Sought here is the pressure at which Mg2Pb (antifluorite) attains a density of 5.603 g/cm³, within 0.030 g/cm³, as calculated with r2SCAN in VASP. Only the following settings are available for the runs: 0, 1.5, 3 and 4.5 GPa.

A first run at 0 GPa results in 5.355 g/cm³. It is known that pressure raises the density. As the current value is too low, the next setting is 1.5 GPa, and it gives 5.534 g/cm³. Since the last step did not go far enough, 3 GPa is tried next, giving 5.695 g/cm³. No setting reaches the target. The results for the neighbouring settings 1.5 GPa and 3 GPa lie on either side of 5.603 g/cm³, but neither is within the tolerance. Closest is 1.5 GPa, at 5.534 g/cm³. A straight line between the two results crosses 5.603 g/cm³ at about 2.1 GPa.